Which of 12 crystals of space group Pm-3m that contain nitrogen has a maximum zone-centre phonon frequency without LO shift of 325.23 cm⁻¹, within 10.00 cm⁻¹? To find out, I calculated the maximum zone-centre phonon frequency without LO shift of the candidates one at a time with PET-OMAD-S in UPET 0.3.1.

The table below lists the mean nearest-neighbour distance of each candidate, as known from earlier calculations.

| candidate | mean nearest-neighbour distance (Å) |
|---|---|
| Ca3SbN | 2.60 |
| Sc3InN | 2.39 |
| Sc3NbN4 | 2.21 |
| ZrHf3N4 | 2.25 |
| Ta4C3N | 2.21 |
| Lu3InN | 2.51 |
| Sc3HfN4 | 2.23 |
| ZrW3N4 | 2.18 |
| Hf3InN4 | 2.27 |
| Pb3BiN | 2.73 |
| Ti4C3N | 2.13 |
| InNi3N | 2.07 |

Earlier results for crystals of space group Pm-3m that contain nitrogen show that those with a larger mean nearest-neighbour distance mostly have a lower maximum zone-centre phonon frequency without LO shift. I used this to guide the choice of candidates.

I began with Pb3BiN, whose maximum zone-centre phonon frequency without LO shift came out as 69.82 cm⁻¹. As the value was too low, I moved to Sc3InN, whose mean nearest-neighbour distance of 2.39 Å is smaller. It gave 480.47 cm⁻¹. On a straight line through the two latest results, the target corresponds to a mean nearest-neighbour distance of about 2.52 Å. Among the remaining crystals, Lu3InN is closest at 2.51 Å. It gave 401.55 cm⁻¹. A straight line through the last two results puts the target at a mean nearest-neighbour distance of about 2.63 Å. Of the candidates left, Ca3SbN comes nearest, at 2.60 Å, and it gave 324.81 cm⁻¹. This crystal is therefore the one sought, found after four runs.